For P (Cmce), we searched for the biaxial strain in the (010) plane at which the minimum optical phonon frequency equals 99 cm⁻¹ to within 1 cm⁻¹, using PBE+D3(BJ) as implemented in GPAW. Runs could be performed only at 0, +0.8, +1.6 and +2.4 %.

The search begins at +2.4 %, with a result of 105 cm⁻¹. Because the first run was made at an extreme setting and its value came out too high, the search can move in one direction only. With +1.6 %, the result is 99 cm⁻¹. The result falls within the tolerance, which completes the search after two runs.